Which of 13 crystals that contain cadmium has a mean nearest-neighbour distance of 2.64 Å, within 0.02 Å? We calculate the mean nearest-neighbour distance for one candidate at a time with PET-OMAD-S+D3(BJ) in UPET. The candidates and their known mean atomic mass are as follows.

| candidate | mean atomic mass (u) |
|---|---|
| Cd2TeSe (R3m) | 108 |
| Zn4CdS5 (R3m) | 53 |
| Mg2Cd2Te3Se (Fmm2) | 92 |
| CdPbTeSe (P3m1) | 132 |
| Cd4TeSe2S (Pmm2) | 96 |
| CdS (rock salt) | 72 |
| MgCdPI (P3m1) | 74 |
| CdSiP2 (I-42d) | 51 |
| MgZnCd2S4 (Cm) | 55 |
| Cd6TeSe3S2 (P3m1) | 92 |
| Mg2ZnCdTe4 (P3m1) | 92 |
| MgCdTe2 (P-4m2) | 98 |
| CdSnO3 (R-3) | 56 |

Earlier results for crystals that contain cadmium show that those with a higher mean atomic mass mostly have a larger mean nearest-neighbour distance, which helps guide the choice here.

Starting with CdPbTeSe, the calculation gives 2.73 Å.

The last result is too high, which points to a crystal with a lower mean atomic mass. For Cd2TeSe, with 108 u, we get 2.65 Å.

That makes it the crystal the search was after, and it ends after two runs.